## A search over pressure for a chosen Poisson's ratio of CdF2 (fluorite)

Calculations with PBEsol in Quantum ESPRESSO were used to determine at which pressure the Poisson's ratio of CdF2 (fluorite) came to 0.373, within 0.001. Runs were possible at 0, 2.5, 5 and 10 GPa and at no intermediate or further settings.

Starting at 0 GPa, the first result was 0.368.

At the outermost setting the value was too low. This left the settings on one side only, and of these 2.5 GPa was taken next. It gave 0.373.

The result lay within the tolerance of the target, so the search for 0.373 was complete after two runs.